**Share of Hf replaced by Nb as a means to set the Poisson's ratio of HfB2 (P6/mmm)**

For HfB2 (P6/mmm), the Poisson's ratio is to reach 0.179, within 0.003. The share of Hf replaced by Nb needed for this is found with PET-OMAD-S calculations in UPET. Values can be obtained at 0, 25, 50, 75 and 100 %, but not in between.

Starting at 0 %, the value is 0.148. Too low a result at the end of the range leaves only one direction open. The first run gave such a result. The next run therefore uses 25 %. It yields 0.157. By a linear estimate from the last two runs, the target lies at about 86 %. The next run is at 75 %, the closest setting. It gives 0.199. A straight line through the last two points crosses the target at about 51 %. The run at 50 %, the nearest setting, gives 0.180. That is within the tolerance, so no further run is needed.